The task is to find the share of Hf replaced by Zr at which HfO2 (Pca2_1) has a mean nearest-neighbour distance of 2.0675 Å, within 0.0004 Å, using r2SCAN calculations in the unnamed code. Here the choice is restricted: a run can be set up at 0, 25, 50, 75 and 100 %, but nowhere else.

The first run, at 25 %, gives 2.0622 Å. The value is below the target. With a single point the direction is unclear, so the next run is at 0 %, giving 2.0600 Å. Going by a straight line through the last two runs, the target should be near 85 %. The nearest setting, 75 %, produces 2.0664 Å. The direction was right but the distance was not, so 100 % comes next, with a result of 2.0684 Å. Here the search comes up empty. Results for the neighbouring settings 75 % and 100 % enclose the target of 2.0675 Å, but both miss the tolerance. Closest is 100 %, at 2.0684 Å, and a straight line between the two results meets the target near 89 %.

The table below lists every run described above, in the order in which it was made.

| share replaced (%) | mean nearest-neighbour distance (Å) |
|---|---|
| 25 | 2.0622 |
| 0 | 2.0600 |
| 75 | 2.0664 |
| 100 | 2.0684 |